To identify a crystal with a band gap of 9.2 eV (tolerance 0.3 eV) among 10 crystals that contain fluorine, candidates were calculated sequentially with HSE06@PBE in GPAW 26.7.0. Structures were taken from a prior relaxation with r2SCAN.

The table below gives the mean atomic mass for each candidate.

| candidate | structure | mean atomic mass (u) |
|---|---|---|
| CsK3P2O6F2 | Pmn2_1 | 31.9 |
| KMgCO3F | P-6m2 | 20.3 |
| SnPbCl2F2 | P4mm | 72.5 |
| Ca2NF | P-3m1 | 28.3 |
| KMgF3 | cubic perovskite | 24.1 |
| HgF2 | fluorite | 79.5 |
| CaMg3F8 | Pm-3m | 22.1 |
| PbIF | P4/nmm | 117.7 |
| LuYF6 | Fm-3m | 47.2 |
| MgF2 | P4_2/mnm | 20.8 |

Earlier results show that band gaps of crystals that contain fluorine mostly fall as their mean atomic masses rise. The choice of candidates follows this. For Ca2NF, the first candidate, the calculated band gap is 2.6 eV. The result falls short of the target. The next candidate has a lower mean atomic mass: MgF2 (20.8 u), which gives 9.4 eV. Result: MgF2, with 9.4 eV. The target of 9.2 eV is met after two runs.